Which of 12 crystals of space group P6_3mc has an elastic constant C11 of 298.9 GPa, within 10.0 GPa? To find out, we calculate the elastic constant C11 with PET-OMAD-S in UPET for one candidate after another. The volume per atom of each candidate is known from earlier calculations and is listed below.

| candidate | volume per atom (Å³) |
|---|---|
| NaHgP | 25.110 |
| VGaC2 | 11.858 |
| ScCdGe | 19.148 |
| TaGaC2 | 13.369 |
| LaCdGe | 25.061 |
| Mg2Pt3O8 | 11.328 |
| VSiC2 | 10.857 |
| KGeSb | 31.249 |
| KSnP | 28.727 |
| MgS | 22.544 |
| NbGaC2 | 13.341 |
| NaSnN | 17.356 |

Among crystals of space group P6_3mc, a larger volume per atom has mostly gone with a lower elastic constant C11 in earlier results. We use this to pick the next candidate.

The first candidate is ScCdGe, whose elastic constant C11 comes out at 111.5 GPa. The value lies below the target. The next candidate, VSiC2, has a smaller volume per atom of 10.857 Å³ and yields 374.1 GPa. Drawing a straight line through the last two results, we expect the target near a volume per atom of 13.231 Å³. NbGaC2, with 13.341 Å³, is the nearest remaining candidate and gives 266.0 GPa. The last two results, joined by a straight line, suggest a volume per atom of about 12.585 Å³. Among those left, VGaC2 (11.858 Å³) is closest. The result is 272.7 GPa. Too low. Moving to a smaller volume per atom, the search takes Mg2Pt3O8, at 11.328 Å³, which returns 294.7 GPa. This crystal is the one the search was for. It took five runs to find it.